**Searching crystals that contain aluminium for a target effective electron mass**

Here the aim was an effective electron mass of 1.631 mₑ, within 0.060 mₑ, among 10 crystals that contain aluminium. Each candidate was calculated in turn at the LDA level in VASP. The crystal structures used here had previously been relaxed with PBEsol.

Below, the candidates are listed together with their band gap, taken from earlier calculations.

```
candidate          structure  band gap (eV)
BaZrAl2O6                R32          3.051
AlGa2In2P5              Imm2          1.136
Al3InAs3P                 Pm          1.004
ScAlO3      cubic perovskite          1.394
ScAlSi2O7                 C2          4.618
ScAlO3                  Imma          3.433
YAlIn2O6                  R3          2.527
AlIn2B3N6               P31m          2.021
AlGaHgTe4                I-4          1.036
MgAl2Se2S2            I4_1md          1.668
```

The choice of the next candidate was based on earlier results for crystals that contain aluminium, in which a larger band gap mostly accompanies a larger effective electron mass.

Starting with ScAlO3 (cubic perovskite), we obtain an effective electron mass of 0.589 mₑ.

The result falls short of the target. Moving to a larger band gap, we calculated ScAlO3 (Imma) (3.433 eV) and obtained 1.614 mₑ.

With this result within the tolerance, the crystal meets the target of 1.631 mₑ, and no further candidates were examined.